# Tuning the uniaxial stress of CdSe (zinc blende) by strain along [110] under uniaxial stress

For CdSe (zinc blende), the strain along [110] under uniaxial stress is varied until the uniaxial stress is within 0.10 GPa of -1.09 GPa. The runs use r2SCAN in the unnamed plane-wave code. The available settings are limited to -3, -1.5, +1.5 and +3 %.

The first run, at +3 %, gives 1.25 GPa. So far the result is too high. It is known that more stretching needs more tensile stress. This points to -1.5 % as the next setting, and it gives -0.66 GPa. A straight line through the last two runs reaches the target at about -2.5 %. The nearest available setting is -3 %, which gives -1.36 GPa. The target of -1.09 GPa lies between the results for the neighbouring settings -3 % and -1.5 %. Neither result is within the tolerance, so the search ends without a match. The closest is -3 % at -1.36 GPa, and linear interpolation places the target near -2.4 %.